The question here is which biaxial strain in the (100) plane brings the in-plane stress of GaIn5Bi6 (P-4m2) to 0.26 GPa within 0.05 GPa, and we address it with PET-OMAD-S in UPET. Only the settings -1.5, -0.75, +0.75 and +1.5 % were available for the calculations, and any answer must be drawn from them.

We begin at -1.5 %, which yields -0.53 GPa. The value so far was too low. Because more stretching needs more tensile stress, the next run used -0.75 %, which gave -0.27 GPa. The straight line through the two latest points crosses the target at about +0.78 %, and the nearest available setting, +0.75 %, yields 0.27 GPa. That is close enough to the target of 0.26 GPa, and the search is complete after three runs.